The question is which of 11 crystals of space group C2/m that contain oxygen has an effective hole mass of 0.856 mₑ, within 0.090 mₑ. The effective hole mass is calculated for one candidate at a time with PBE in GPAW.

For each candidate, the table below gives the band gap obtained in previous calculations.

| candidate | band gap (eV) |
|---|---|
| MoPb2O5 | 2.904 |
| Al4GeO8 | 3.712 |
| Mg9Zn2CdO12 | 2.784 |
| HfTi3S2O6 | 0.302 |
| Y2Si2O7 | 4.899 |
| Cs2CuAgO2 | 1.297 |
| Mg9ZnCd2O12 | 2.474 |
| HgSiO3 | 0.469 |
| TiSiSn2O8 | 1.692 |
| Cu7AuO4 | 0.341 |
| NaCrO2 | 1.648 |

Within crystals of space group C2/m that contain oxygen, those with a larger band gap have in earlier results mostly shown a larger effective hole mass. The next candidate is chosen with this in mind.

Cu7AuO4 is calculated first and gives 0.525 mₑ. The result falls short of the target. The next candidate is therefore Cs2CuAgO2, whose band gap is larger at 1.297 eV. Its result is 0.889 mₑ. Since this crystal matches the target of 0.856 mₑ, the search concludes with it.